The task is to determine the biaxial strain in the (0001) plane that brings the mean nearest-neighbour distance of HfS2 (CdI2 type) to 2.5291 Å, allowing a deviation of 0.0009 Å. Each run is a PBE+D3(BJ) calculation in VASP. Consider only -0.8, 0, +0.8 and +1.6 %, since runs at any other setting are not possible here.

We begin at 0 % and obtain 2.5358 Å.

With the value too high, the next setting is chosen on the side indicated by the fact that stretching a crystal usually moves its atoms apart. This is -0.8 %, and the result is 2.5297 Å.

The result is within the tolerance of the target value, so no further run is needed. The search took two runs.